To find which of 8 films that contain indium has a band gap of 0.50 eV within 0.05 eV, candidates are calculated singly with PBE in SIESTA 5.4.2.

The table lists the mean nearest-neighbour distance of each candidate from earlier calculations.

| candidate | crystal structure | film | mean nearest-neighbour distance (Å) |
|---|---|---|---|
| InN(110) | zinc blende | 10.6 Å | 2.1650 |
| ScInCdO4(11-20) | R3m | 8.7 Å | 2.1065 |
| GaInN2(11-20) | – | 7 Å, Ga at the surface | 1.9646 |
| Y2In3Pb3(111) | – | 11 Å, Pb at the surface | 3.2343 |
| BaAl2In2(100) | – | 9 Å, In at the surface | 2.9237 |
| SrInHg(10-10) | – | 9 Å, Hg at the surface | 3.1948 |
| In2Se3(0001) | R-3c | 9.4 Å | 2.7772 |
| In3Ru(001) | P4_2/mnm | 7.2 Å | 2.7335 |

Earlier data on films that contain indium show that the band gap is mostly smaller where the mean nearest-neighbour distance is larger. This holds for films that contain indium and directs the search. The search starts with BaAl2In2(100), which gives 0.00 eV. With the value too low, the next candidate is In3Ru(001), with a smaller mean nearest-neighbour distance (2.7335 Å). It yields 0.00 eV. This is too low, so a crystal with a smaller mean nearest-neighbour distance is next: InN(110), at 2.1650 Å. It gives 0.48 eV. This crystal meets the target of 0.50 eV, so the search stops here.